### Screening crystals that contain phosphorus by formation energy

Looking for a formation energy of -0.205 eV/atom within 0.010 eV/atom among 10 crystals that contain phosphorus, calculating one candidate at a time with revPBE+D3(BJ) in SIESTA. From earlier calculations we already know the mean nearest-neighbour distance for every candidate. Here they are:

```
candidate     structure  mean nearest-neighbour distance (Å)
In4Sb3P           P-43m                                2.690
Al3AsP2            P3m1                                2.363
Al2In2Sb2AsP         Pm                                2.547
In3SbP2            P3m1                                2.597
Ga3SbAsP           Imm2                                2.467
Ga3SbP2            P3m1                                2.406
In4SbP3           P-43m                                2.603
In3AsP2            P3m1                                2.568
In3SbAsP           Imm2                                2.648
Ga3AsP2            P3m1                                2.377
```

For crystals that contain phosphorus, past results show mean nearest-neighbour distance and formation energy mostly rising together: a larger mean nearest-neighbour distance, a higher formation energy. That steers the search.

1. We started with In3SbP2. Its formation energy comes out at -0.033 eV/atom.
2. Too high, so we chose Ga3SbP2, with a smaller mean nearest-neighbour distance of 2.406 Å. It gives -0.200 eV/atom.

This one fits -0.205 eV/atom within the tolerance, so the search ends here after two runs.